AlB2N3 (Cmc2_1): solving for the biaxial strain in the (010) plane at a given volume per atom

We want the biaxial strain in the (010) plane at which AlB2N3 (Cmc2_1) has a volume per atom of 7.186 Å³, to within 0.020 Å³. The runs use MACE-MPA-0 in MACE. The available settings are -1.6, -0.8, 0, +0.8 and +1.6 %. There are no runs at any other setting.

Starting point: +0.8 %, which gives 7.449 Å³. Current value: too high. The physics says that stretching a crystal usually gives it more volume, so the next setting is 0 %, and it yields 7.363 Å³. A straight line through the last two runs reaches the target at about -1.65 %. The nearest available setting is -1.6 %, which gives 7.195 Å³. -1.6 % gives 7.195 Å³, which meets the target of 7.186 Å³. That took three runs.

For reference, the runs just described, in the order they were carried out:

| strain (%) | volume per atom (Å³) |
|---|---|
| 0.8 | 7.449 |
| 0 | 7.363 |
| -1.6 | 7.195 |